At which share of Ge replaced by Si does the density of ZrMnIrGe (F-43m) reach 10.912 g/cm³, within 0.040 g/cm³? This question is answered by calculations with r2SCAN in the unnamed plane-wave code. Only the settings 0, 33.3, 66.7 and 100 % can be used in the calculations.

Starting at 100 %, the value comes out as 10.632 g/cm³.

An extreme setting was tried first. Its result falls short of the target, which leaves settings on one side only. Next: 66.7 %, with 10.926 g/cm³.

The result falls within the tolerance, and the search stops after two runs.